Screening crystals that contain potassium for a crystal with a given formation energy

Using SevenNet-l3i5 in SevenNet, we compute the formation energy of 14 crystals that contain potassium one by one until a candidate reaches −2.9221 eV/atom within 0.0800 eV/atom.

The table below gives the volume per atom of every candidate from earlier calculations.

| candidate | volume per atom (Å³) |
|---|---|
| K4Ag2SbAs (Amm2) | 33.2 |
| KCaCO3F (P-6m2) | 14.9 |
| KNaNb2O6 (R3m) | 13.4 |
| KLaNb2O6 (P4/mmm) | 13.6 |
| KNa2Cl3 (Immm) | 26.3 |
| KInSe2 (R-3m) | 28.2 |
| KS (P-62m) | 31.6 |
| KYIrO4 (I4mm) | 13.6 |
| KMgF3 (cubic perovskite) | 13.3 |
| KScTi2O6 (Pmm2) | 12.9 |
| RbKCd2F6 (Fm-3m) | 18.1 |
| KNb2BiO6 (P4/mmm) | 13.6 |
| K2AuF4 (C2/m) | 18.5 |
| KAgBr2 (P-3m1) | 30.7 |

Among crystals that contain potassium, earlier results indicate that the volume per atom and the formation energy mostly rise together, with a larger volume per atom pointing to a higher formation energy. This guides the search.

Our first calculation, for KAgBr2, gives −1.0883 eV/atom. A smaller volume per atom should lower the result, so we calculate KLaNb2O6, with 13.6 Å³, and find −2.6714 eV/atom. To bring the value down, we move to KScTi2O6, which has a smaller volume per atom (12.9 Å³). Its result is −2.9642 eV/atom. This makes it the crystal sought, and the search stops here.